At which strain along [11-20] under uniaxial stress does the uniaxial stress of TaAl10W (P312) reach 5.21 GPa, give or take 0.50 GPa? Calculations with r2SCAN in VASP can answer that. Only -2.4, -1.2, +1.2 and +2.4 % are available as settings for the runs.

We start at -1.2 % and get -2.58 GPa.

The value so far is too low. Since more stretching needs more tensile stress, the next setting to try is +2.4 %, which gives 4.89 GPa.

This meets the target of 5.21 GPa within the tolerance, so no further runs are needed. In all, the search took two runs.